# Crystals of space group Cc that contain tellurium: which one has the wanted lattice parameter c

The question is which of 11 crystals of space group Cc that contain tellurium has a lattice parameter c of 7.66 Å, within 0.07 Å. The lattice parameter c is calculated with HSE06 in VASP 6.6.1, one candidate at a time.

The mean atomic mass is already known for each candidate. It is listed below.

| candidate | mean atomic mass (u) |
|---|---|
| CdAg2SnTe3S | 107.7 |
| Ga2TeSeS | 75.6 |
| Li2SnTe3 | 85.9 |
| Ag2HgSnTe3S | 118.7 |
| Ga2Te3 | 104.4 |
| Ga2Te2Se | 94.7 |
| MgAg2SnTe3S | 96.7 |
| Al2TeSeS | 58.5 |
| InCuTeS | 84.5 |
| AlGaTeS2 | 57.7 |
| AlGaTeSeS | 67.1 |

For crystals of space group Cc that contain tellurium, earlier data link mean atomic mass and lattice parameter c. A higher mean atomic mass mostly comes with a larger lattice parameter c. The search follows this link. Candidate one is Al2TeSeS. Its calculated lattice parameter c is 7.19 Å. The result is below the target. The next candidate should have a higher mean atomic mass. That is AlGaTeSeS, at 67.1 u, which gives 7.25 Å. This is too low. So a crystal with a higher mean atomic mass is next: Ga2TeSeS, with 75.6 u. It gives 7.23 Å. The result for Ga2TeSeS moved away from the target, against the rule of thumb. So the mean atomic mass is not all that counts. The search goes on. A higher mean atomic mass should bring the value up, so Li2SnTe3 is chosen, with 85.9 u. Its result is 7.69 Å. This matches the target of 7.66 Å within the tolerance. The search ends with this crystal.